At what strain along [001] under uniaxial stress does the mean nearest-neighbour distance of Pt (fcc) reach 2.785 Å, within 0.001 Å? Calculations with PET-MAD-S 1.6 in UPET answer this. Runs are possible only at -3.6, -2.4, -1.2 and 0 %.

We start at 0 % and get 2.793 Å. The value so far is too high. Since stretching a crystal usually moves its atoms apart, the next setting is −1.2 %. It gives 2.785 Å. The target is 2.785 Å, and this result lies within the tolerance. We stop here.